Among 15 crystals that contain lanthanum, one with a mean nearest-neighbour distance of 2.8856 Å, within 0.0400 Å, is sought. Candidates are calculated one at a time with PBE in VASP. The known mean atomic masses of the candidates are listed below.

\begin{tabular}{lrr}
\hline
candidate & structure & mean atomic mass (u) \\
\hline
CaLaRu2O6 & Fm-3m & 48 \\
La2SnPbS6 & I4/m & 80 \\
LaSc2BO6 & R32 & 34 \\
CaLa3 & Cu3Au type & 114 \\
RbLaZr2O6 & P4/mmm & 50 \\
LaLu2BiO6 & P-3m1 & 79 \\
LaZn2B & P6\_222 & 70 \\
LaAl2BiO6 & P4/nbm & 50 \\
LaCrGe2 & Cmcm & 84 \\
La2CdSe4 & I-42d & 101 \\
LiLaZrTiO6 & P2/m & 38 \\
LaGa2BiO6 & R3 & 58 \\
CaLa2TiO6 & R-3 & 46 \\
La2Al8Ru & P4/mmm & 54 \\
LaYAl2O6 & P-3m1 & 38 \\
\hline
\end{tabular}

Earlier results for crystals that contain lanthanum link mean atomic mass and mean nearest-neighbour distance: where the mean atomic mass is higher, the mean nearest-neighbour distance is mostly larger. This rule guides the search.

First up is CaLa3, with a result of 3.7720 Å. Too high, so the search moves to a lower mean atomic mass. LaZn2B, at 70 u, gives 2.3673 Å. A linear estimate puts the target near a mean atomic mass of 86 u, so LaCrGe2, the nearest remaining at 84 u, comes next. The result is 2.7141 Å. Too low, so the search moves to a higher mean atomic mass. La2CdSe4, at 101 u, gives 2.8746 Å. This crystal meets the target within the tolerance, which ends the search.